The task is to find the strain along [010] under uniaxial stress that brings the effective hole mass of W4Te3Se5 (Cm) to 1.101 mₑ, within 0.006 mₑ. Each run uses rev-vdW-DF2 in VASP. Only the settings 0, +1.2, +2.4 and +3.6 % are available for this search.

The search begins at +2.4 %, which yields 1.014 mₑ.
The value is too low, and a single run gives no direction, so the next run uses +3.6 %. It yields 0.975 mₑ.
A straight line through the last two runs reaches the target at about −0.3 %. The nearest available setting is 0 %, and it gives 1.104 mₑ.
The value falls within the tolerance of the target, which ends the search.